Which of the films with (010) faces has the wanted ionisation energy

The target is an ionisation energy of 5.39 eV, within 0.10 eV. The candidates are 16 films with (010) faces. They are calculated one after the other with PBE in CP2K 2026.2. The geometries used here were relaxed with PBEsol first. We start from earlier calculations of the band gap. The table gives it for every candidate.

```
candidate,crystal structure,film,band gap (eV)
TaVCdO6(010),Cm,5.5 Å,1.986
HfSnO4(010),P2_1/c,4.8 Å,2.407
ScIn2Cu3O6(010),C2/m,14.8 Å,0.612
Ge2SiN4(010),P2_1/m,6.0 Å,1.483
AlGa2AsP2(010),Imm2,7.8 Å,1.145
RbK5Cl6(010),C2/m,6.7 Å,4.062
YNbO4(010),C2/c,5.5 Å,4.083
Al4AsP3(010),Cm,3.9 Å,2.196
ZrHfO4(010),P2_1/m,5.4 Å,3.167
Si5Ge(010),Imm2,"17.4 Å, H-capped",0.935
BaCSNCl(010),P2_1/m,4.6 Å,4.153
SiGe4Sn(010),Imm2,"6.2 Å, H-capped",1.003
CaH2(010),Pnma,7.1 Å,3.118
Na3Ag2Cl5(010),Immm,8.3 Å,2.151
AlIn2N3(010),Imm2,5.1 Å,0.268
TiO2(010),Pbca,4.6 Å,3.400
```

Earlier work on films with (010) faces links band gap to ionisation energy. A larger band gap mostly comes with a higher ionisation energy. The choice of candidates follows this.

First comes AlIn2N3(010). The calculated ionisation energy is 4.65 eV.

Since the result is too low, the next choice is SiGe4Sn(010), with a larger band gap of 1.003 eV. The calculation gives 4.48 eV.

The result for SiGe4Sn(010) moved away from the target, against the rule of thumb. So the band gap is not all that counts. The search continues. Since the result is too low, the next choice is TaVCdO6(010), with a larger band gap of 1.986 eV. The calculation gives 7.26 eV.

The last two results, joined by a straight line, suggest a band gap of about 1.325 eV. Next is Ge2SiN4(010), whose band gap of 1.483 eV comes nearest. It gives 6.23 eV.

By a linear estimate, the target corresponds to a band gap of about 1.073 eV. Among those left, AlGa2AsP2(010) (1.145 eV) is closest. The calculation gives 5.40 eV.

This crystal meets the target. No further candidates are needed.